The ionisation energy of films that contain nitrogen compared with a target value

Which of 8 films that contain nitrogen has an ionisation energy of 5.35 eV, within 0.05 eV? The ionisation energy is calculated with vdW-DF2 in SIESTA 5.4.2, one candidate at a time. Before these calculations, the structures had been relaxed with another method, PBE. Earlier calculations give the band gap for every candidate, as listed below.

| candidate | crystal structure | film | band gap (eV) |
|---|---|---|---|
| MgSiN2(010) | Pna2_1 | 16.2 Å | 3.07 |
| BN(10-10) | wurtzite | 4.4 Å | 4.73 |
| Sc5GaN6(100) | C2/m | 13.5 Å | 0.33 |
| ZnGeN2(11-20) | R3m | 4.8 Å | 0.49 |
| Ga2PN(11-20) | P3m1 | 5.3 Å | 0.88 |
| ScInN2(010) | C2/m | 6.5 Å | 0.36 |
| B2PN(11-20) | R3m | 8.7 Å | 0.68 |
| MgSnN2(11-20) | P3m1 | 6.9 Å | 0.48 |

For films that contain nitrogen, previous results suggest a simple guide: where the band gap is larger, the ionisation energy is mostly higher as well. The candidates are picked with this in mind.

For ZnGeN2(11-20), the first candidate, the calculated ionisation energy is 5.87 eV. That is too high, so the next candidate has a smaller band gap: Sc5GaN6(100), with 0.33 eV. It gives 3.64 eV. The result falls short, and the next choice is MgSnN2(11-20), whose band gap of 0.48 eV is larger. It yields 5.37 eV. That is within the tolerance of the target, and this crystal is the one we wanted.